### A search over biaxial strain in the (10-10) plane for a target minimum direct gap in ZnAlAsS (R3m)

This protocol describes a search for the biaxial strain in the (10-10) plane at which the minimum direct gap of ZnAlAsS (R3m) equals 1.159 eV within 0.020 eV. All runs use PBEsol in VASP 6.6.1. No settings other than 0, +1, +2 and +3 % can be used for a run.

Run 1 is made at +1 %. Result: 1.033 eV.

Too low. To learn the direction, we make a second run at 0 %, which yields 1.158 eV.

That is close enough to the target, and no further run is needed.